## Finding the share of Sb replaced by S that gives Ca3Au3Sb2P (P-6) a chosen lattice parameter a

We want to find the share of Sb replaced by S at which Ca3Au3Sb2P (P-6) has a lattice parameter a of 7.2813 Å, give or take 0.0020 Å. To get there we run PBEsol calculations in the unnamed code. Keep in mind that runs are possible only at 0, 8.33, 16.67 and 25 %, and at no other setting.

The first run is at 16.67 %, and it gives 7.2508 Å. The result is too low, and we need a second point to know which way to move. At 8.33 % we get 7.2826 Å.

This result is close enough to the target of 7.2813 Å, which ends the search. For the record, an interpolation between runs puts exactly 7.2813 Å at roughly 8.67 %.